## Finding the biaxial strain in the (0001) plane that gives CaCu5 (P6/mmm) a chosen density

For CaCu5 (P6/mmm) we are looking for the biaxial strain in the (0001) plane that gives a density of 6.797 g/cm³, with a tolerance of 0.006 g/cm³. The calculations use PET-OMAD-S in UPET. The list of possible settings is short: 0, +0.5, +1 and +1.5 %. Nothing outside that list can be run.

We begin at 0 %, which gives 6.837 g/cm³. Here the physics tells us where to go: stretching a crystal usually lowers its density. Our value is too high, so we step to +1 % and get 6.753 g/cm³. Putting a straight line through the last two results puts the target at roughly +0.48 %. The closest setting is +0.5 %, and there we get 6.796 g/cm³. That is within the tolerance of the target, so the search ends here.